**Volume per atom of LaAs (rock salt) as a function of strain along [111] under uniaxial stress**

The aim is to find the strain along [111] under uniaxial stress at which LaAs (rock salt) has a volume per atom of 29.909 Å³, within 0.009 Å³. The volume per atom is calculated with rSCAN in GPAW. The available settings are limited to -0.5, 0, +0.5 and +1 %.

The first run, at -0.5 %, gives 29.721 Å³. The value so far is too low. Since stretching a crystal usually gives it more volume, the next setting is +0.5 %, which gives 29.843 Å³.

The last two runs, joined by a straight line, point to about +1.04 %. At +1 %, the nearest available setting, the result is 29.905 Å³. The target value 29.909 Å³ is reached within the tolerance, which ends the search.